Below, the share of Na replaced by K is varied for NaH (rock salt) until its mean nearest-neighbour distance lies within 0.020 Å of 2.712 Å. The calculations were done in UPET 0.3.1 with PET-OMAD-S. Calculations are available only at the following settings: 0, 25, 50, 75 and 100 %.

The first run, at 100 %, gives 2.803 Å.

The first run was made at an extreme setting, and the result was above the target. Only one side of the range is left to try. With 75 % the value is 2.723 Å. With this result the target of 2.712 Å is met, and the search ends.